This search looks for an effective hole mass of 1.34 mₑ, within 0.03 mₑ, among 9 crystals of space group Fm-3m. Each candidate is calculated in turn with LAK in VASP.

The table gives the band gap of the candidates, taken from earlier calculations.

| candidate | band gap (eV) |
|---|---|
| Cs2AgSbI6 | 0.743 |
| Ca2TiPbO6 | 2.416 |
| Sr2TiPbO6 | 2.106 |
| Sr2SnPbO6 | 0.386 |
| La2ScBiO6 | 0.462 |
| Ca2ZrTiO6 | 3.099 |
| Ca2ZrPbO6 | 3.249 |
| Cs2AgSbCl6 | 1.936 |
| Cs2AgAsCl6 | 1.745 |

Previous results on crystals of space group Fm-3m indicate that the effective hole mass is mostly larger where the band gap is larger. The search relies on this trend.

Our first candidate, Cs2AgAsCl6, yields 0.45 mₑ.

Since the value is below the target, we try Ca2ZrTiO6, with a larger band gap of 3.099 eV. This gives 1.27 mₑ.

By a linear estimate, the target corresponds to a band gap of about 3.215 eV. Ca2ZrPbO6, at 3.249 eV, is the nearest remaining choice. It yields 1.35 mₑ.

The search is complete after three runs, as this crystal meets the target within the tolerance.